The search covers 13 crystals of four elements, of which one with a maximum zone-centre phonon frequency without LO shift of 3399.83 cm⁻¹, to within 40.00 cm⁻¹, is required. Each candidate is calculated individually with rVV10 in the unnamed code.

Each candidate is listed below with its mean atomic mass, which does not need to be calculated.

| candidate | structure | mean atomic mass (u) |
|---|---|---|
| PbAs2Te2O2 | R-3m | 92 |
| CdPbPF | P4/nmm | 92 |
| ScPbPCl2 | P-6m2 | 71 |
| In3GeBiTe7 | P3m1 | 127 |
| AlB2AsN2 | Cm | 25 |
| AgBP2S6 | C2 | 37 |
| GeBiSb3Se7 | P3m1 | 100 |
| TiSnSe2S2 | P3m1 | 65 |
| WSnSe2S2 | P3m1 | 87 |
| PdPtS4O10 | P-1 | 37 |
| H9C14NO | P2_1/c | 8 |
| KGaSeS | P-6m2 | 55 |
| La2SeCl2F2 | R-3m | 67 |

Earlier results for crystals of four elements show that those with a higher mean atomic mass mostly have a lower maximum zone-centre phonon frequency without LO shift, and this guides the choice of candidates.

The first calculation, for AgBP2S6, gives a maximum zone-centre phonon frequency without LO shift of 624.72 cm⁻¹. Since the value falls short of the target, the next candidate should have a lower mean atomic mass. The choice falls on H9C14NO (8 u), which gives 3421.43 cm⁻¹. This identifies the crystal sought, and the search concludes after two runs.